A target band gap among crystals of four elements

Here there are 9 crystals of four elements, and the goal is the one whose band gap comes to 1.0 eV, within 0.1 eV. Each candidate is calculated separately with PBE, using CP2K 2026.2. To start with, this is the mean nearest-neighbour distance of each candidate from earlier calculations:

```json
[
  {"candidate": "MgPb2Se2S (P-3m1)", "mean nearest-neighbour distance (Å)": 2.918},
  {"candidate": "TaV2SbO10 (P4)", "mean nearest-neighbour distance (Å)": 1.775},
  {"candidate": "Al3Ga2Sb2As3 (Cm)", "mean nearest-neighbour distance (Å)": 2.535},
  {"candidate": "Cs2Sn2I3Br3 (Pmmm)", "mean nearest-neighbour distance (Å)": 3.282},
  {"candidate": "HfTi2TaSi4 (Pmmm)", "mean nearest-neighbour distance (Å)": 2.623},
  {"candidate": "MgGeAsP (I2_12_12_1)", "mean nearest-neighbour distance (Å)": 2.454},
  {"candidate": "CdPb2SeS2 (I4/mmm)", "mean nearest-neighbour distance (Å)": 2.828},
  {"candidate": "La2ScAlO6 (R-3)", "mean nearest-neighbour distance (Å)": 2.050},
  {"candidate": "LaTiNO2 (Imma)", "mean nearest-neighbour distance (Å)": 2.094}
]
```

So, going by earlier results for crystals of four elements, a larger mean nearest-neighbour distance mostly means a smaller band gap, and that is how the candidate is chosen.

1. First up is HfTi2TaSi4, which gives 0.0 eV.
2. The value is too low. The next choice is therefore MgGeAsP, which has a smaller mean nearest-neighbour distance of 2.454 Å, and its result is 1.0 eV.

That settles it: this crystal is the one we were looking for.